**The effective electron mass of crystals that contain scandium: locating a chosen value**

Among 11 crystals that contain scandium, the aim is to find one with an effective electron mass of 0.253 mₑ, within 0.020 mₑ, by calculating the effective electron mass with SCAN in VASP for one candidate after another. Structural relaxation preceded these calculations and was done with PBE. For each candidate, earlier calculations give the band gap shown in the table.

| candidate | structure | band gap (eV) |
|---|---|---|
| Y3ScAl6In2N12 | P31m | 2.21 |
| Y2Sc3GaN6 | Cm | 0.87 |
| Y3Sc2Al6InN12 | P31m | 2.39 |
| LaScAl2O6 | P-3m1 | 4.07 |
| ScAlGaInO6 | Cm | 3.06 |
| ScAlGa2In2N6 | Cm | 1.50 |
| ScAl3In2N6 | Cm | 2.03 |
| ScInN2 | P4/mmm | 0.73 |
| ScGaF6 | R-3 | 7.03 |
| ScAlSb2 | R3m | 1.06 |
| Sc2CdO4 | spinel | 3.21 |

Among crystals that contain scandium, a larger band gap has mostly gone with a larger effective electron mass in earlier results, and this guides the search. First comes ScAlGaInO6, with an effective electron mass of 0.345 mₑ. Next, because the value is too high, comes Y3Sc2Al6InN12, whose band gap of 2.39 eV is smaller. Its result is 0.287 mₑ. A straight line through the last two results puts the target at a band gap of about 2.00 eV. Of those left, ScAl3In2N6 comes nearest (2.03 eV), and it gives 0.254 mₑ. Since this is within the tolerance of the target value, this crystal is the one that was looked for, found after three runs.